To find which of 12 crystals of the Cu3Au type reached an elastic constant C11 of 399.1 GPa, within 10.0 GPa, candidates were calculated singly with PBEsol in VASP 6.6.1.

The table below shows the volume per atom for every candidate, taken from earlier calculations.

```json
[
  {"candidate": "TaAg3", "volume per atom (Å³)": 17.145},
  {"candidate": "CoCu3", "volume per atom (Å³)": 11.134},
  {"candidate": "VPd3", "volume per atom (Å³)": 14.121},
  {"candidate": "Fe3Ni", "volume per atom (Å³)": 10.567},
  {"candidate": "Mg3Sb", "volume per atom (Å³)": 22.340},
  {"candidate": "ZrRh3", "volume per atom (Å³)": 14.881},
  {"candidate": "ZrAl3", "volume per atom (Å³)": 16.894},
  {"candidate": "TiAl3", "volume per atom (Å³)": 15.396},
  {"candidate": "TaHg3", "volume per atom (Å³)": 19.419},
  {"candidate": "PdRh3", "volume per atom (Å³)": 13.754},
  {"candidate": "HfAl3", "volume per atom (Å³)": 16.679},
  {"candidate": "Mn3Pd", "volume per atom (Å³)": 11.436}
]
```

Previous calculations on crystals of the Cu3Au type had shown a tendency for the elastic constant C11 to be lower when the volume per atom was larger. That tendency guided which candidate came next. The search began with ZrRh3, which gave 349.9 GPa. The value was too low, pointing to a smaller volume per atom. The next candidate, PdRh3 with 13.754 Å³, gave 394.3 GPa. This was the crystal in question, since its value lay within the tolerance of the target.